The question is which biaxial strain in the (001) plane gives ScAlN2 (P4/mmm) a mean nearest-neighbour distance of 2.1349 Å, allowing a deviation of 0.0010 Å. I answer it with UPET, at the PET-MAD-S 1.6+D3(BJ) level. Only the settings 0, +1.2, +2.4 and +3.6 % are open to calculation.

The first run, at +3.6 %, gives 2.1087 Å. I began at an extreme setting, and the value came out too low. That leaves the settings on a single side, and of these I take +1.2 % next. The result is 2.1356 Å. This result lies close enough to 2.1349 Å, and the search ends after two runs. By interpolating between the runs I estimate that exactly 2.1349 Å is reached at about +1.26 %.